**Selection of films with (100) faces that contain oxygen by electron affinity**

The question was which of 9 films with (100) faces that contain oxygen had an electron affinity of 3.95 eV, within 0.07 eV. It was answered by PBEsol+D3(BJ) calculations in GPAW 26.7.0, one candidate after another. Before these calculations, all structures were relaxed with PBEsol. The band gap of each candidate was known from earlier calculations and is listed below.

| candidate | crystal structure | film | band gap (eV) |
|---|---|---|---|
| SiO2(100) | rutile | 8.4 Å | 4.7 |
| SiGeO4(100) | C2/m | 13.1 Å | 0.2 |
| GeO2(100) | P4_12_12 | 7.5 Å | 2.7 |
| ZnSiO3(100) | C2/m | 5.9 Å | 2.6 |
| SnSiO4(100) | P-42_1m | 8.9 Å | 2.0 |
| AlGa3O6(100) | – | 12 Å, Al at the surface | 2.6 |
| Ga2O3(100) | – | 12 Å, Ga at the surface | 2.2 |
| Ga3InO6(100) | – | 12 Å, In at the surface | 2.1 |
| SnO2(100) | P4_2/mnm | 11.9 Å | 1.5 |

Earlier results for films with (100) faces that contain oxygen showed that those with a larger band gap mostly had a smaller electron affinity. This guided the choice of candidates. ZnSiO3(100) was taken as the first candidate. Its electron affinity was 4.31 eV. The value exceeded the target, so the search moved to a larger band gap, taking GeO2(100) (2.7 eV). It gave 4.86 eV. Against expectation from the band gap, the result for GeO2(100) moved away from the target. The search continued with other candidates. To bring the value down, a larger band gap was needed. SiO2(100), with a band gap of 4.7 eV, came next and gave 3.95 eV. This was the crystal that had been looked for, and the search ended after three runs.